Selecting a crystal by lattice parameter c from crystals of space group P31c

I searched 8 crystals of space group P31c for a lattice parameter c of 5.95 Å within 0.06 Å. The lattice parameter c of each candidate was computed individually with PET-MAD-S 1.6 in UPET.

The candidates and their known mean atomic masses are as follows.

| candidate | mean atomic mass (u) |
|---|---|
| Si3As4 | 55 |
| Ge3As4 | 74 |
| Si3N4 | 20 |
| Si3P4 | 30 |
| Ge3N4 | 39 |
| Sn3N4 | 59 |
| Ge3Sb4 | 101 |
| Ge3P4 | 49 |

Among crystals of space group P31c, a higher mean atomic mass has mostly gone with a larger lattice parameter c in earlier results. This guided the choice of candidates. A first calculation for Ge3Sb4 gave 8.00 Å. To bring the value down, I chose Ge3N4, whose mean atomic mass is lower at 39 u. Its result was 5.94 Å. Its value matches the target of 5.95 Å within the tolerance, so this is the crystal I was looking for.